I went looking among 10 crystals that contain tellurium for one with a band gap of 3.8 eV (tolerance 0.1 eV), running GPAW with HSE06@PBE on one candidate after another. The atomic positions and cells were taken from a prior PBEsol relaxation.

The table below gives the mean atomic mass of each candidate, known before the search.

| candidate | structure | mean atomic mass (u) |
|---|---|---|
| Cs2TeBr6 | Fm-3m | 97 |
| La2TeO6 | R-3 | 56 |
| Rb2TeSe4 | C2/m | 88 |
| Mg3Zn3Te2Se4 | Cm | 70 |
| Sr2PtTeO6 | C2/m | 59 |
| AlInTeC | R3m | 70 |
| Mg2Zn3PbTe6 | P3m1 | 101 |
| BaSr3Te4 | Pm-3m | 114 |
| BaSrGa4Te8 | C2 | 109 |
| KNaTe | Pnma | 63 |

From what we already know about crystals that contain tellurium, a smaller band gap usually comes with a higher mean atomic mass. That guided the next pick.

I started with Rb2TeSe4, whose band gap came out at 1.5 eV.

As the last result was too low, the search moved to a lower mean atomic mass and took La2TeO6 (56 u), giving 5.6 eV.

That was too high. I tried Mg3Zn3Te2Se4 next, with a mean atomic mass of 70 u, which is higher, and found 2.4 eV.

A straight line through the last two results puts the target at a mean atomic mass of about 64 u. Of the crystals left, KNaTe comes nearest (63 u), and it gave 2.9 eV.

Too low. Next I took Sr2PtTeO6, whose mean atomic mass is lower (59 u), and got 3.8 eV.

So this is the crystal I was looking for, and I stopped after five runs.